Using Quantum ESPRESSO 7.5 with PBE+D3(BJ), the workflow calculates the band gap of 12 crystals of space group P-43m one by one until it finds a value of 1.023 eV, within 0.100 eV. Before these calculations, the crystal structures had been relaxed with a different method, PBE.

For all candidates the mean atomic mass is known in advance, as the following table shows.

\begin{tabular}{lr}
\hline
candidate & mean atomic mass (u) \\
\hline
Al3BAs4 & 48.9 \\
Si4GeC3 & 27.6 \\
Ga3InN4 & 47.5 \\
GaIn3N4 & 58.8 \\
In4Sb3P & 106.9 \\
Mg3CdTe4 & 87.0 \\
In4As3P & 89.4 \\
SiGe4Sn3 & 84.3 \\
Al3InP4 & 40.0 \\
Al3BN4 & 18.5 \\
In4PN3 & 66.5 \\
Be4Se3S & 38.1 \\
\hline
\end{tabular}

The choice is guided by earlier results for crystals of space group P-43m, where the band gap is mostly smaller when the mean atomic mass is higher.

For Al3BN4, the first crystal calculated, the band gap is 3.361 eV. Since the result lies above the target, a crystal with a higher mean atomic mass is taken next: SiGe4Sn3, at 84.3 u, which gives 0.000 eV. A linear estimate based on the last two results points to a mean atomic mass of about 64.3 u, so In4PN3, whose mean atomic mass of 66.5 u is nearest among those left, is calculated next. It gives 0.000 eV. Since the result lies below the target, a crystal with a lower mean atomic mass is taken next: Al3InP4, at 40.0 u, which gives 1.786 eV. From the last two points, a linear estimate suggests a mean atomic mass of roughly 51.3 u. The candidate nearest to this is Al3BAs4, with 48.9 u, and its result is 0.539 eV. A straight line through the last two results puts the target at a mean atomic mass of about 45.4 u. Of the remaining candidates, Ga3InN4 comes closest with 47.5 u, and it gives 0.840 eV. After six runs, the workflow stops without a crystal that meets the target of 1.023 eV. The results and the search rule both point to a mean atomic mass between 40.0 u and 47.5 u, but no candidate left untried lies there. Of the crystals computed, Ga3InN4 came nearest, with 0.840 eV.